Tuning the surface energy of VAlC2 (P6_3mc) by thickness of a film with (10-10) faces

The task in this entry is to find the thickness of a film with (10-10) faces at which the surface energy of VAlC2 (P6_3mc) comes to 1.933 J/m², with a tolerance of 0.008 J/m². I use PBEsol in Quantum ESPRESSO. I can only run calculations at the following settings: 5.7, 8.6, 11.4 and 14.3 Å.

At 8.6 Å the result is 1.848 J/m².

This lies too low, but from one point I cannot tell which way the setting should move. A second run at 14.3 Å gives 1.937 J/m². The result falls inside the tolerance, and I stop the search at this point.